**How the density of Pd (fcc) depends on share of Pd replaced by Au: status of the search**

For Pd (fcc), I want to know at which share of Pd replaced by Au the density equals 15.85 g/cm³ to within 0.40 g/cm³. I run Quantum ESPRESSO with PBEsol at a series of settings to find out. For this question I am limited to the settings 0, 25, 50, 75 and 100 %, and I cannot place runs between them.

I started at 75 %, which gives 17.72 g/cm³. The value is too high so far. With only one point the direction is unknown, so next I calculated at 100 % and got 19.27 g/cm³. The linear estimate from the last two runs is about 45 %. At 50 %, the nearest setting I can use, the result is 16.03 g/cm³. That result, 16.03 g/cm³ at 50 %, is close enough to 15.85 g/cm³, and the search ends here after three runs.

The table below lists all the runs I have described so far, in the order I made them.

```
share replaced (%)	density (g/cm³)
75	17.72
100	19.27
50	16.03
```